# Searching crystals of space group Pm for a target longitudinal speed of sound

The task is to find which of 15 crystals of space group Pm has a longitudinal speed of sound of 4.658 km/s, within 0.090 km/s. The longitudinal speed of sound is computed with PET-OMat-S in UPET, one candidate at a time. Earlier calculations give the following values of mean nearest-neighbour distance for the candidates:

\begin{tabular}{lr}
\hline
candidate & mean nearest-neighbour distance (Å) \\
\hline
Pt2Ir2Si3Ge & 2.429 \\
Co3Mo3Si2GeSn & 2.359 \\
CoNi2PtSi2Ge2 & 2.341 \\
Fe3Co3Ni5Pt & 2.468 \\
CoPt2RuSi4 & 2.386 \\
La2ScTiO6 & 2.062 \\
NiPdPt2Ge4 & 2.471 \\
TiNi6Ir2Si3 & 2.376 \\
TiTa2Nb3C6 & 2.213 \\
NiCu4AgBi2 & 2.568 \\
Ir4Si3Ge & 2.436 \\
AlGaSbAs & 2.541 \\
HfTaW2Si4 & 2.527 \\
Y3Al3In2N8 & 2.025 \\
La2ScFeO6 & 2.061 \\
\hline
\end{tabular}

We rely on a trend seen earlier for crystals of space group Pm: where the mean nearest-neighbour distance is larger, the longitudinal speed of sound is mostly lower. This helps decide which candidate comes next. The calculation for Fe3Co3Ni5Pt, our first candidate, returns 5.430 km/s. To bring the value down toward the target, we try a larger mean nearest-neighbour distance. NiCu4AgBi2, at 2.568 Å, gives 3.466 km/s. The last two results, joined by a straight line, indicate a mean nearest-neighbour distance of about 2.507 Å. The next candidate is therefore HfTaW2Si4, whose mean nearest-neighbour distance of 2.527 Å is closest, and the calculation gives 5.324 km/s. According to a straight line through the two most recent results, the target corresponds to a mean nearest-neighbour distance of about 2.542 Å. The candidate closest to this value is AlGaSbAs, with 2.541 Å, and it produces 4.602 km/s. This is close enough to the target, and the search among the candidates ends here after four runs.